### A survey of crystals of three elements in search of a wanted minimum direct gap

Which of 11 crystals of three elements has a minimum direct gap of 2.639 eV, within 0.200 eV? We answer this by calculating candidates one by one with HSE06@PBE in GPAW 26.7.0. These calculations start from structures previously relaxed with PBE. Below we list the mean atomic mass of all candidates, which is already known.

| candidate | mean atomic mass (u) |
|---|---|
| SiPbC2 (I-42d) | 64.8 |
| Cd4SeS3 (Cm) | 78.1 |
| MgZrF6 (Fm-3m) | 28.7 |
| Mg3CdO4 (P3m1) | 31.2 |
| ZnSnO3 (Pnma) | 46.4 |
| MgZn5O6 (P31m) | 37.3 |
| Ca3PbF8 (Cmmm) | 40.0 |
| Mg2CdO3 (P-3m1) | 34.8 |
| SiPbO4 (I4_1md) | 49.9 |
| La2PbS4 (I-42d) | 87.6 |
| Cd5Te2Se3 (Imm2) | 105.4 |

In earlier results for crystals of three elements, the mean atomic mass and the minimum direct gap mostly move in opposite directions, those with a higher mean atomic mass having a smaller minimum direct gap. We follow this trend in choosing.

For Cd4SeS3, the first candidate, the result is 1.718 eV.

Being below the target, this points to a lower mean atomic mass, so we try SiPbC2 at 64.8 u. It yields 2.195 eV.

Joining the two most recent results by a straight line, the target should lie at a mean atomic mass of roughly 52.4 u. We therefore try SiPbO4 (49.9 u) and obtain 1.990 eV.

Contrary to the rule of thumb, SiPbO4 takes us further from the target. The mean atomic mass alone does not decide the outcome. Being below the target, this points to a lower mean atomic mass, so we try Ca3PbF8 at 40.0 u. It yields 6.454 eV.

Following a straight line through the previous two results leads to a mean atomic mass of about 48.5 u, so the next candidate is ZnSnO3, at 46.4 u. It gives 2.648 eV.

The result agrees with 2.639 eV within the tolerance, so this is the crystal that was sought.